Here the task is to find, among 12 crystals of two elements, a crystal with a maximum zone-centre phonon frequency without LO shift of 467.9 cm⁻¹, within 20.0 cm⁻¹. The maximum zone-centre phonon frequency without LO shift is calculated in GPAW 26.7.0 with PW91, candidate by candidate. The mean atomic mass of each candidate is already known and is listed below.

| candidate | structure | mean atomic mass (u) |
|---|---|---|
| VF2 | rutile | 29.65 |
| CdO | zinc blende | 64.20 |
| Cu3Pt | Cu3Au type | 96.43 |
| Mg2Bi | antifluorite | 85.86 |
| Si2Ge | Imm2 | 42.93 |
| Al2Pt | antifluorite | 83.01 |
| CuIr | P4/mmm | 127.88 |
| CsK3 | Fm-3m | 62.55 |
| MoC | rock salt | 53.98 |
| BP | wurtzite | 20.89 |
| RuSi | CsCl type | 64.58 |
| HfO2 | P4_2/nmc | 70.16 |

Among crystals of two elements, a higher mean atomic mass has mostly gone together with a lower maximum zone-centre phonon frequency without LO shift in earlier results, and the choice of candidates follows this trend.

First, Mg2Bi is calculated. Its maximum zone-centre phonon frequency without LO shift comes out as 150.1 cm⁻¹. Too low a result calls for a lower mean atomic mass. The choice falls on VF2, whose mean atomic mass is 29.65 u, and it gives 453.7 cm⁻¹. With this result the search is complete after two runs, and this crystal is the one sought.